This entry searches for the biaxial strain in the (001) plane at which Hf3W4Si5 (Cm) has an in-plane stress of 1.9 GPa, within 0.4 GPa. All runs use PET-OMAD-S in UPET 0.3.1. Runs are available only at -1.5, -0.75, +0.75 and +1.5 %.

The search starts at +1.5 %. The result is 3.9 GPa. The value so far is too high. Since more stretching needs more tensile stress, the next setting is −0.75 %. It gives −1.8 GPa. A straight line through the two latest runs meets the target at about +0.71 %. At +0.75 %, the nearest setting, the run gives 2.1 GPa. This meets the target of 1.9 GPa. No further runs.